For SrZrO3 (cubic perovskite), we look for the biaxial strain in the (111) plane at which the density comes to 5.101 g/cm³ within 0.009 g/cm³. All runs use MACE-MPA-0 and are done in MACE 0.3.16. Runs can be done at 0, +1, +2 and +3 %, but not at any setting in between or beyond.

We start at +3 % and get 4.920 g/cm³. Physics helps here: stretching a crystal usually lowers its density. As the current value is too low, we move to +1 %. The result is 5.039 g/cm³.

A linear estimate from the last two runs points to about 0.0 %. We use 0 %, the nearest setting we can run, and obtain 5.097 g/cm³. This result is close enough, so no further runs are needed.